At which share of Te replaced by S does the mean nearest-neighbour distance of AgInTe2 (I-42d) come to 2.5327 Å, within 0.0100 Å? The question is addressed by calculations with PBEsol, carried out in VASP 6.6.1. Runs can be carried out at 0, 25, 50, 75 and 100 %, and at no other settings.

At 0 %, the initial calculation yields 2.7618 Å.

Because the opening run at the extreme end of the range already produced a value above the target, the search could move in one direction only. At 50 % the result was 2.5807 Å.

The last two runs, joined by a straight line, point to roughly 63 %. Since 75 % is the nearest setting available, it is calculated next and gives 2.5278 Å.

That value is acceptable, and the search is complete.